At which strain along [010] under uniaxial stress does the volume per atom of NiPtSiGe (Pmn2_1) reach 14.70 Å³, to within 0.01 Å³? Calculations with PBE in GPAW can answer that. The search is confined to 0, +1, +2 and +3 %, as these are the only settings at which runs can be made.

A first calculation is made at 0 %. It returns 14.64 Å³.

It is well established that stretching a crystal usually gives it more volume. Given that the current value is too low, +2 % is the natural next choice, and it yields 14.70 Å³.

That is within the tolerance, so the search ends after two runs.